Using PBE+D3(BJ) in VASP, we search for the biaxial strain in the (0001) plane that gives Bi3SbTe6 (R3m) a volume per atom of 32.574 Å³, within a tolerance of 0.040 Å³. Calculations can be done at -2.4, -1.6, -0.8 and 0 % and at no other settings.

Our first calculation is at 0 %, and it gives 33.072 Å³. The current value is too high. From physics, stretching a crystal usually gives it more volume, so the search moves on to -1.6 %. The result is 32.577 Å³. This is within the tolerance, and no further runs are needed.